Question: at which shear strain between [001] and [110] does the minimum direct gap of Si3N4 (I-43d) reach 4.03 eV, within 0.01 eV? Calculations with LDA in SIESTA 5.4.2 answer it. The set of possible settings is fixed. It consists of 0, +1.12, +2.25 and +3.38 %.

First run: 0 %, giving 4.10 eV. A value that is too high at an end setting leaves one direction open. The search takes that direction. +2.25 % gives 3.93 eV. From the last two runs, a straight line puts the target at about +0.9 %. At +1.12 % the value is 4.03 eV. The target was 4.03 eV. This result is within the tolerance, so the search ends.